## Searching crystals of space group Pmmm that contain silicon for a target volume per atom

Target: a volume per atom of 14.5 Å³ ± 0.1 Å³, sought among 10 crystals of space group Pmmm that contain silicon. Each candidate is a separate PBEsol calculation in GPAW 26.7.0.

For reference, the mean atomic mass of every candidate is given below.

```
candidate    mean atomic mass (u)
Ti2V2Si3Ge                   44.3
TiVSi2                       38.7
VWSi2                        72.7
HfTi2V2Si3                   57.5
ZrHfNb2Si4                   71.0
Hf2SiGe                     114.4
Ti6Nb2Si7Ge                  46.4
HfSiSn2O8                    47.7
Ta4Si3Ge                    110.1
Ti3NbSi2Ge2                  54.7
```

Earlier work on crystals of space group Pmmm that contain silicon suggests that their mean atomic masses and volumes per atom mostly rise together, a higher mean atomic mass going with a larger volume per atom. That guided the selection here. TiVSi2 is calculated first and gives 13.4 Å³. As the result falls short of the target, the next candidate has a higher mean atomic mass. HfTi2V2Si3 (57.5 u) yields 14.5 Å³. This crystal meets the target within the tolerance, and the search finished after two runs.